## A target density among crystals of space group P4mm

Using MACE-MPA-0 in MACE 0.3.16, we calculate the density of 11 crystals of space group P4mm one at a time until one lies within 0.3 g/cm³ of 6.2 g/cm³.

The following table gives the known mean atomic mass for each candidate.

```
candidate,mean atomic mass (u)
NaNb2BiO6,51.38
InAu9SnSb,177.34
SmYAu2Bi4,183.64
SrCaTiRuO6,37.26
Ba2TiSnO6,53.72
WSiGe,94.85
Hf3TiC2N2,79.42
ScTi3Al12,32.02
KSc2TaO6,40.60
HfTaNbRu3,125.93
SrTiRuPbO6,53.98
```

Among crystals of space group P4mm, a higher mean atomic mass has mostly gone with a higher density in earlier results. The search uses this to choose candidates.

1. First we calculate InAu9SnSb: the density is 15.1 g/cm³.
2. We need a lower value and therefore a lower mean atomic mass. The next candidate, NaNb2BiO6 (51.38 u), yields 6.3 g/cm³.

This is the crystal the search was looking for.